Sought: the biaxial strain in the (001) plane that brings the in-plane stress of TiSi2O6 (C2) to -0.5 GPa, within 0.1 GPa. Each run uses PBE in VASP. Runs are restricted to -1.5, -0.75, +0.75 and +1.5 %, and the search is confined to these settings.

Starting at +1.5 %, the result is 1.0 GPa. It is known that more stretching needs more tensile stress. Because the current value is too high, the next run used -0.75 % and obtained -0.5 GPa. That meets the target: at -0.75 %, the result is -0.5 GPa, after two runs.